To find the pressure that brings the lattice parameter b of LaTaSe4 (Cmc2_1) to 17.5835 Å within 0.0200 Å, a series of PBE calculations was run in VASP 6.6.1. Calculations are, however, available only at 0, 0.5, 1 and 1.5 GPa, so the answer must be drawn from these settings alone.

At 0 GPa, the calculation yields 17.8088 Å.

0.5 GPa is the setting taken next. The reasoning is straightforward: the value is at present too high, and pressure usually shortens the lattice parameters. At 0.5 GPa the calculation gives 17.6933 Å.

Drawing a straight line through the two most recent results, one expects the target at roughly 0.98 GPa. At 1 GPa, the nearest available setting, the value is 17.5748 Å.

As this is within the tolerance of the target, the search is complete, having required three runs in all.

The runs described above are listed in the table below, in the order in which they were carried out.

| pressure (GPa) | b (Å) |
|---|---|
| 0 | 17.8088 |
| 0.5 | 17.6933 |
| 1 | 17.5748 |